A target elastic constant C44 among crystals that contain tantalum

Goal: an elastic constant C44 of 78.65 GPa, within 6.00 GPa, among 12 crystals that contain tantalum. Method: PET-OMat-S in UPET, applied to one candidate after another.

Earlier calculations give the formation energy of each candidate. The table lists these values.

```
candidate          formation energy (eV/atom)
Ta2Mo3 (R-3m)                           −0.16
TiTa2Nb2N5 (R3m)                        −1.09
TaVP2 (P4/mmm)                          −0.44
TaWC2 (P4/mmm)                          −0.17
TaSiSn (P3_212)                         −0.02
TiTaAl2 (I4/mmm)                        −0.33
Zr2Ta3 (R-3m)                            0.13
Ta4WN5 (P-6m2)                          −0.99
TaNbMo6 (P4/mmm)                         0.23
LiTa3 (Pm-3n)                            0.36
Ta3NbV2N6 (P-6)                         −1.05
Zr2Ta3CrN6 (P3m1)                       −1.00
```

The trend holds within crystals that contain tantalum. Earlier results link a higher formation energy to a lower elastic constant C44 in most cases. So the formation energy guides the choice.

1. The first candidate is Ta2Mo3. Its elastic constant C44 comes out as 103.70 GPa.
2. The last result is too high. So the next candidate has a higher formation energy: Zr2Ta3, at 0.13 eV/atom. It gives 13.05 GPa.
3. Linear estimate from the last two results: formation energy about −0.08 eV/atom. Closest remaining candidate TaSiSn (−0.02 eV/atom) gives 80.83 GPa.

The target was 78.65 GPa. This crystal meets it, so the search stops here.